One by one, 15 crystals that contain zirconium are calculated with MACE-MPA-0 in MACE, with the goal of finding a density of 4.482 g/cm³ within 0.200 g/cm³.

Each candidate's mean atomic mass, known beforehand, appears in the table below.

| candidate | structure | mean atomic mass (u) |
|---|---|---|
| Zr2HfSnTe8 | P2/m | 125.0 |
| ZrSn2Pb3O9 | Pmm2 | 72.9 |
| ZrO2 | I4_1/amd | 41.1 |
| ZrWN2 | P-3m1 | 75.8 |
| Zr4Bi4C | I4/mmm | 134.8 |
| NaZr2BiO6 | Fm-3m | 51.0 |
| Zr3Hf3C4 | P3m1 | 85.7 |
| ZrTi3O8 | P2 | 30.2 |
| ZrGeO4 | Pc | 38.0 |
| Zr3HfAl12 | Amm2 | 48.5 |
| ZrHfSn2O6 | Pmm2 | 60.3 |
| BaZrAl2O6 | Imm2 | 37.9 |
| Zr2HfVS8 | C2/m | 55.7 |
| ZrNi2Si2 | I4/mmm | 53.0 |
| Sc3ZrHf2FeTe2 | Amm2 | 99.3 |

Within crystals that contain zirconium, earlier results link a higher mean atomic mass to a higher density in most cases, which offers a guide for the search.

The first candidate is Sc3ZrHf2FeTe2, and its density comes out as 7.698 g/cm³.

Being above the target, this result leads us to Zr3HfAl12, which has a lower mean atomic mass of 48.5 u. The calculation returns 4.707 g/cm³.

From a linear estimate based on the last two results, the target should lie at a mean atomic mass near 44.7 u. The nearest remaining candidate, ZrO2 at 41.1 u, gives 4.549 g/cm³.

The search thus ends with this crystal, which matches the target of 4.482 g/cm³ within the tolerance. In total it took three runs.